The task is to identify which of 13 crystals of space group Pm-3m that contain tellurium has a volume per atom of 31.507 Å³, within 0.400 Å³. The volume per atom is calculated with PET-OMat-S in UPET 0.3.1, one candidate at a time.

The following table gives the known mean atomic mass for every candidate.

| candidate | mean atomic mass (u) |
|---|---|
| Mg3ZnTe4 | 81.09 |
| Cd4TeSe3 | 101.77 |
| Sn3PbTe4 | 134.22 |
| Mg3TeC | 42.51 |
| Sn4Te3S | 111.21 |
| HgPb3Te4 | 166.57 |
| Sn4TeS3 | 87.33 |
| Ca3TeC | 51.97 |
| Na3SbTe4 | 87.64 |
| Hg3PbTe4 | 164.92 |
| Pb4Te3S | 155.46 |
| Al4Te3S | 65.35 |
| GeSn3Te4 | 117.39 |

Among crystals of space group Pm-3m that contain tellurium, a higher mean atomic mass has in earlier results mostly gone with a larger volume per atom, and the selection is guided accordingly.

1. The first calculation, for Sn4Te3S, gives 31.043 Å³.
2. Since the result is too low, the search moves to a higher mean atomic mass. The candidate GeSn3Te4, whose mean atomic mass is 117.39 u, gives 31.536 Å³.

Accordingly, this is the crystal sought, and the search is concluded.